Among 11 crystals of three elements, we seek one whose maximum zone-centre phonon frequency without LO shift is 138.90 cm⁻¹ within 20.00 cm⁻¹, calculating candidates one by one with PBE in VASP 6.6.1.

Earlier calculations give the volume per atom of each candidate, listed in the table below.

| candidate | structure | volume per atom (Å³) |
|---|---|---|
| ZnCd2Te3 | Cm | 33.9 |
| TaAl2Cu | I4/mmm | 15.6 |
| LiCuCl2 | P3m1 | 20.4 |
| KTaO3 | Amm2 | 13.1 |
| SnPb2Se3 | Immm | 29.2 |
| Zn4TeS3 | Cm | 22.4 |
| BaLiBi | P-6m2 | 34.2 |
| Zn5Te3Se2 | R3m | 27.1 |
| MgAgP | P-62m | 17.7 |
| Li3SbO4 | P-43m | 20.0 |
| CaTiO3 | cubic perovskite | 11.7 |

Earlier results for crystals of three elements show that those with a larger volume per atom mostly have a lower maximum zone-centre phonon frequency without LO shift, and this guides the choice of candidates. Calculation starts with TaAl2Cu, whose maximum zone-centre phonon frequency without LO shift comes out at 334.30 cm⁻¹. A value that is too high calls for a larger volume per atom, so Zn4TeS3, whose volume per atom is 22.4 Å³, is calculated next, giving 292.55 cm⁻¹. Since the result exceeds the target, the next choice is SnPb2Se3, whose volume per atom of 29.2 Å³ is larger. It yields 127.11 cm⁻¹. The search therefore ends here, with this crystal as the one sought.